Finding the pressure that gives Fe2Co3Au3 (Pmmm) a chosen lattice parameter a

The task: find the pressure at which Fe2Co3Au3 (Pmmm) has a lattice parameter a of 3.706 Å, within 0.004 Å. We calculate with EAM in LAMMPS. We restrict the search to 0, 4, 8 and 16 GPa, since these are the only settings at which a run is possible.

The first run, at 0 GPa, gives 3.794 Å. The value so far is too high. Since pressure usually shortens the lattice parameters, we move to 8 GPa, which gives 3.746 Å. We fit a straight line to the last two runs and read off about 14.7 GPa. The run at 16 GPa, nearest to that, gives 3.706 Å. The result matches 3.706 Å within the tolerance, which ends the search.